**A target minimum direct gap among crystals of three elements**

We searched 10 crystals of three elements for one with a minimum direct gap of 1.096 eV, within 0.100 eV, computing the minimum direct gap of each candidate in turn with SCAN in VASP 6.6.1. Before the calculations, the structures were relaxed with a different method, LDA. The table gives the known mean atomic mass of every candidate.

```
candidate,mean atomic mass (u)
CaBe2As2 (P-3m1),41.59
Zr3HfO8 (Pmm2),48.35
TiSi2O6 (C222),22.23
LaAgI4 (Pmc2_1),125.73
ZrTiO4 (Pc),33.85
IrSbS (Pmn2_1),115.35
CsPb2Cl5 (I4/mcm),90.57
ScInO3 (R3c),41.55
Ga6As5P (P3m1),68.66
In6As5P (P3m1),91.21
```

The choice is guided by earlier results for crystals of three elements, in which a higher mean atomic mass mostly came with a smaller minimum direct gap.

For ScInO3, the first candidate, the minimum direct gap is 3.583 eV. The value is above the target, and the next candidate therefore has a higher mean atomic mass. For In6As5P, with 91.21 u, the result is 0.208 eV. A straight line through the last two results puts the target at a mean atomic mass of about 78.14 u. Of the remaining candidates, Ga6As5P (68.66 u) comes nearest, and it gives 1.091 eV. The search ends with Ga6As5P, whose value of 1.091 eV meets the target after three runs.